### Lattice parameter a across crystals of space group P-42m that contain nitrogen: progress toward a match

Which of 9 crystals of space group P-42m that contain nitrogen has a lattice parameter a of 4.566 Å, within 0.020 Å? To answer this, we calculated the lattice parameter a of the candidates one at a time, with PBEsol in Quantum ESPRESSO. The following table lists the candidates together with their mean atomic mass, known in advance.

| candidate | mean atomic mass (u) |
|---|---|
| Y2ScAlN4 | 38 |
| Al4As2PN | 38 |
| Al2GaInN4 | 37 |
| ScGaIn2N4 | 50 |
| AlGa2SbN4 | 43 |
| AlGa2BN4 | 29 |
| B4As2PN | 30 |
| AlGa2AsN4 | 37 |
| Y2ScGaN4 | 44 |

Since earlier work on crystals of space group P-42m that contain nitrogen found that a higher mean atomic mass usually accompanies a larger lattice parameter a, the candidates were chosen with this in mind.

Our starting point was AlGa2SbN4, for which the calculation gave 4.695 Å. That was higher than wanted, so the search continued with Al4As2PN, which has a lower mean atomic mass at 38 u. Its result was 5.276 Å. The calculation for Al4As2PN did not follow the rule of thumb and led away from the target, so the mean atomic mass cannot be the whole story. We pressed on with the remaining candidates. Since the value lay above the target, the next candidate was B4As2PN, which has a lower mean atomic mass of 30 u, and its calculation returned 4.431 Å. As that fell short of the target, Al2GaInN4 followed, a crystal with a higher mean atomic mass (37 u), and it gave 4.560 Å. The search therefore stopped with this crystal as the one being looked for.